The question is which of 12 crystals of two elements has a volume per atom equal to 19.212 Å³ to within 0.700 Å³. Candidates are calculated one after another with r2SCAN+D3(BJ)-ATM, using the unnamed code.

Candidates and their known mean atomic mass:

| candidate | mean atomic mass (u) |
|---|---|
| TiO2 (Fd-3m) | 27 |
| SrCl2 (fluorite) | 53 |
| Nb2Se3 (P2_1/m) | 85 |
| LiO (P6_3/mmc) | 11 |
| ZrO2 (Pca2_1) | 41 |
| In2Sn (antifluorite) | 116 |
| MgH2 (rutile) | 9 |
| GaP (wurtzite) | 50 |
| HfS2 (CdI2 type) | 81 |
| Sc2C (I4_1/amd) | 34 |
| ZnAg (CsCl type) | 87 |
| ZnS (wurtzite) | 49 |

Selection rule, valid for crystals of two elements: a higher mean atomic mass mostly indicates a larger volume per atom, according to earlier results. Run 1, ZrO2: 11.326 Å³. Since the value falls short of the target, the search moves to a higher mean atomic mass. HfS2, at 81 u, gives 22.552 Å³. Above target. Selecting a lower mean atomic mass: SrCl2, mean atomic mass 53 u, result 28.126 Å³. SrCl2 moves the result in the wrong direction. The rule based on mean atomic mass does not hold in this case, and the search is continued. Since the value exceeds the target, the search moves to a lower mean atomic mass. ZnS, at 49 u, gives 19.368 Å³. This crystal meets the criterion, which concludes the search.